## Which biaxial strain in the (001) plane gives Ba4Zr3SnO12 (P4/mmm) the wanted mean nearest-neighbour distance

For Ba4Zr3SnO12 (P4/mmm), the biaxial strain in the (001) plane is sought that brings the mean nearest-neighbour distance to 2.293 Å, within 0.002 Å, using MACE-MPA-0 calculations in MACE. Only the settings -2, -1, 0, +1 and +2 % can be computed.

The first run, at 0 %, gives 2.288 Å. So far the result is too low. Because stretching a crystal usually moves its atoms apart, the search moves to +2 %. The result there is 2.299 Å.

Drawing a straight line through the last two points puts the target near +0.9 %. At +1 %, the nearest available setting, the value is 2.293 Å. This matches the target within the tolerance. The search ends here, after three runs.